# Setting the mean nearest-neighbour distance of ZrTiSiGe (Pmmm) by varying the strain along [001] under uniaxial stress

The mean nearest-neighbour distance of ZrTiSiGe (Pmmm) depends on the strain along [001] under uniaxial stress. Runs with PBEsol in GPAW 26.7.0 are used to find where it comes to 2.6780 Å, within 0.0010 Å. Runs can only be done at 0, +1, +2 and +3 %. Nothing in between is available.

We start at 0 % and obtain 2.6870 Å. With the first run at an extreme setting giving too high a value, there was only one way to go, and +2 % was run next, giving 2.6740 Å.

A straight line through the two latest runs crosses the target at about +1.4 %. The run at +1 %, nearest to this, gives 2.6803 Å. The target lies between the results for +1 % and +2 %, two neighbouring settings, but neither result is within the tolerance. The closest is +1 %, with 2.6803 Å. A straight line between the two results reaches 2.6780 Å at about +1.4 %.